# Which of the crystals of three elements has the wanted longitudinal speed of sound

Target: a longitudinal speed of sound of 6.97 km/s, within 0.10 km/s. Candidates: 10 crystals of three elements. Each is calculated in turn with MACE-MPA-0, using MACE 0.3.16. Table: volume per atom for each candidate, from earlier calculations.

| candidate | structure | volume per atom (Å³) |
|---|---|---|
| Al6CuRu2 | C2/m | 13.9 |
| CoMoB | P-62m | 10.2 |
| NbSiC2 | R3m | 12.7 |
| AlCu2Pt | I-4m2 | 13.3 |
| GeCO4 | Cc | 13.1 |
| Zn2CdTe3 | Cmc2_1 | 32.0 |
| NiCuPt | P3m1 | 13.1 |
| YGaO3 | Pnma | 11.4 |
| Ta2MnFe | P4/mmm | 14.3 |
| InCoSn2 | P-6m2 | 22.4 |

The choice uses a trend from earlier results for crystals of three elements: where the volume per atom is larger, the longitudinal speed of sound is mostly lower. The first candidate is Ta2MnFe. Its longitudinal speed of sound comes out as 5.22 km/s. Since the value is too low, the next candidate has a smaller volume per atom: CoMoB, with 10.2 Å³. Result: 7.58 km/s. A straight line through the last two results puts the target at a volume per atom of about 11.3 Å³. Of those left, YGaO3 (11.4 Å³) is nearest and gives 6.90 km/s. The search is over: this is the crystal sought. Total: three runs.